A crystal with a chosen maximum zone-centre phonon frequency without LO shift among crystals that contain nitrogen

We looked for a crystal among 12 crystals that contain nitrogen whose maximum zone-centre phonon frequency without LO shift is 549 cm⁻¹, within 10 cm⁻¹, calculating one candidate at a time using MACE-MPA-0 in MACE 0.3.16.

Previous calculations already provide the mean nearest-neighbour distance for all candidates. They are collected in the table.

| candidate | mean nearest-neighbour distance (Å) |
|---|---|
| ZrCrN2 (P-3m1) | 2.173 |
| MgZrN2 (R-3m) | 2.255 |
| Zr3Si3N8 (C2) | 1.813 |
| CdGeN2 (R3m) | 1.953 |
| MgCd2N2 (I4/mmm) | 2.147 |
| Hf3C2N (I4/mmm) | 2.281 |
| Li5TiAs2N (P4/mmm) | 2.240 |
| ZrMoN2 (P6_3/mmc) | 2.211 |
| ScGaN2O8 (P-4) | 1.478 |
| Nb3AlN4 (Pm-3m) | 2.203 |
| YIn4N5 (C2/m) | 2.322 |
| Ta5WN3 (Cm) | 2.142 |

Among crystals that contain nitrogen, a larger mean nearest-neighbour distance has mostly gone with a lower maximum zone-centre phonon frequency without LO shift in earlier results, and the search uses this.

First in line is ZrMoN2. Its maximum zone-centre phonon frequency without LO shift is 511 cm⁻¹. The result lies below the target. We therefore moved to a smaller mean nearest-neighbour distance and tried Ta5WN3 (2.142 Å), which gives 543 cm⁻¹. That settles it. This crystal is the one looked for, after two runs in total.